### Selection from point defects in crystals that contain zirconium by change in volume per atom

Among 13 point defects in crystals that contain zirconium, a crystal with a change in volume per atom of 3.83 %, within 0.20 %, was sought. The change in volume per atom was calculated for one candidate at a time with PBE+D3(BJ) in VASP.

Values of the distance to the site's neighbours from earlier calculations are collected below for all candidates.

```
candidate    crystal structure                                           defect  mean distance to neighbours (Å)
ZrHfTi2Se8                P2/m                        P-doped, cell of 24 atoms                           2.5482
Zr2HfS6                   C2/m                                         16.7% Sb                           2.5915
ZrHfBr3Cl3                P31m                                         11.1% Se                           2.5538
ZrHf2Te3Se3               P3m1                                         16.7% Cl                           2.6754
ZrSnSe2S2                   Pm                        I-doped, cell of 24 atoms                           3.0204
ZrTeSe                   P-6m2                       As-doped, cell of 24 atoms                           2.6368
ZrTiSe2S2                P-3m1                                            25% P                           2.4679
ZrS2                 CdI2 type                       Te-doped, cell of 27 atoms                           2.8817
ZrGeSeS3                  P3m1                                          8.33% P                           2.5452
ZrMoS4                   P-6m2                       Bi-doped, cell of 24 atoms                           2.8982
Zr2Pt3Se7S3               P3m1                                         4.76% As                           2.4896
Zr2Te2SeS                 P3m1                       As-doped, cell of 24 atoms                           2.6211
ZrTe2                CdI2 type  5.56% I, +1% biaxial strain in the (0001) plane                           2.9710
```

Within point defects in crystals that contain zirconium, earlier results link a larger distance to the site's neighbours to a larger change in volume per atom in most cases. The candidates were chosen on this basis.

The calculation for Zr2Pt3Se7S3 with 4.76% As, taken first, yields −0.33 %. Too low. Moving to a larger distance to the site's neighbours, the next candidate is Bi-doped ZrMoS4 (2.8982 Å), which yields 1.31 %. Since the value falls short of the target, I-doped ZrSnSe2S2 was taken next because of its larger distance to the site's neighbours of 3.0204 Å. The result is 3.75 %. The result matches the target of 3.83 % within the tolerance, so this is the crystal sought.